**Strain along [0001] under uniaxial stress as a control parameter for the uniaxial stress of Y2SeO2 (P-3m1)**

Calculations at the PBEsol level with SIESTA 5.4.2 were used to find the strain along [0001] under uniaxial stress for which the uniaxial stress of Y2SeO2 (P-3m1) equals -1.89 GPa to within 0.30 GPa. No runs are possible at settings other than -2, -1, +1 and +2 %.

The search was started at +2 %, where 3.26 GPa was found.

The value obtained so far was too high. Since more stretching needs more tensile stress, the search moved to -1 %, which gave -1.72 GPa.

With this value, the target is reproduced within the tolerance, and the search was terminated.